The question is at which biaxial strain in the (001) plane the density of TiSn3Se7S (Pm) reaches 5.58 g/cm³, within 0.01 g/cm³. I approached it with r2SCAN+D3(BJ) calculations in VASP. It should be said that the calculations are restricted to -2.4, -1.6, -0.8 and 0 %.

At 0 %, the calculation gives 5.49 g/cm³. Because stretching a crystal usually lowers its density, and the current value is too low, the appropriate next step is -0.8 %. The run there gives 5.53 g/cm³. Linearly, the target would be reached at about -1.80 %. The nearest setting available is -1.6 %, and it yields 5.57 g/cm³. This lies within the tolerance, so the search ends here.